Finding the right pressure for a chosen basal-plane product of resistivity and mean free path in YB2 (P6/mmm)

At which pressure does the basal-plane product of resistivity and mean free path of YB2 (P6/mmm) reach 11.054 ×10⁻¹⁶ Ω m², to within 0.030 ×10⁻¹⁶ Ω m²? Calculations with BLYP in VASP 6.6.1 can answer that. The search is confined to 0, 3, 6 and 12 GPa, as these are the only settings at which runs can be made.

At 0 GPa, the starting point, the result is 11.247 ×10⁻¹⁶ Ω m². With the first run at a limit of the range and its value too high, the remaining candidates all lie on one side. Trying 3 GPa next gives 11.063 ×10⁻¹⁶ Ω m². Close enough: the search is complete.